**Tuning the in-plane stress of TbSe (rock salt) by biaxial strain in the (001) plane**

At what biaxial strain in the (001) plane would the in-plane stress of TbSe (rock salt) reach −1.60 GPa, within 0.40 GPa? Calculations with PBEsol in VASP were used to find out. Only a fixed set of settings was available for the simulations: -2, -1, +1 and +2 %.

The search began at −2 %, which gave −4.35 GPa. With the current value too low, the search drew on a basic fact: more stretching needs more tensile stress. Following it, the next run was made at −1 % and gave −1.83 GPa. This matched −1.60 GPa closely enough, and the search was complete.